Using MACE-MPA-0 in MACE, we search for the biaxial strain in the (0001) plane at which the strain normal to the plane of Si3Ge3N8 (R3) equals 0.247 % within 0.050 %. At present, runs can be done only at -1, -0.5, +0.5 and +1 %.

The first run, at +1 %, gives -0.498 %. So far the result is too low, and a crystal that is stretched in a plane usually gets thinner across it. The search therefore moves to +0.5 %, giving -0.257 %. The last two runs, joined by a straight line, point to about -0.55 %. The nearest setting available is -0.5 %, which gives 0.260 %. This meets the target: -0.5 %, with 0.260 %, after three runs.